At which pressure does the minimum direct gap of B6PN5 (R32) reach 2.200 eV, within 0.004 eV? We answer this with rSCAN calculations in GPAW. The geometries used here come from a prior rev-vdW-DF2 relaxation. The choice of setting is limited to 0, 1, 2 and 4 GPa.

At 0 GPa, the first run gives 2.285 eV. The first run was at an end of the available range, and the result came out too high. This leaves settings on one side only. The next choice is 1 GPa, which gives 2.259 eV. From a straight line through the last two points, the target lies at about 3.3 GPa. The run at 4 GPa gives 2.202 eV. This value is within the tolerance of the target. The search took three runs in total.

Table of all runs, in the order carried out:

```
pressure (GPa)  minimum direct gap (eV)
0                                 2.285
1                                 2.259
4                                 2.202
```